Among 12 crystals of two elements, one with a density of 3.350 g/cm³ within 0.200 g/cm³ is sought. Each candidate is calculated separately using rVV10 in the unnamed code. The table lists the mean atomic mass of the candidates, which is already available.

\begin{tabular}{lr}
\hline
candidate & mean atomic mass (u) \\
\hline
TiS2 (R-3m) & 37.33 \\
GaP (P6\_3/mmc) & 50.35 \\
RhTe2 (CdI2 type) & 119.37 \\
PbSe (Cmcm) & 143.09 \\
SnS2 (P6\_3mc) & 60.94 \\
AlCl3 (R-3) & 33.33 \\
PbS (Cmcm) & 119.63 \\
Sb2S3 (Pnma) & 67.94 \\
Sb2S3 (R-3m) & 67.94 \\
B3As (Cm) & 26.84 \\
V2O5 (P2\_1/m) & 25.98 \\
ZrSe2 (P4\_2/nmc) & 83.06 \\
\hline
\end{tabular}

Earlier results for crystals of two elements show that those with a higher mean atomic mass mostly have a higher density. This was used to guide the choice.

1. TiS2 is calculated first. Its density is 2.928 g/cm³.
2. Since the value is too low, the next candidate should have a higher mean atomic mass. GaP (50.35 u) is chosen and gives 3.290 g/cm³.

Since the result agrees with 3.350 g/cm³, this crystal is the one that was looked for.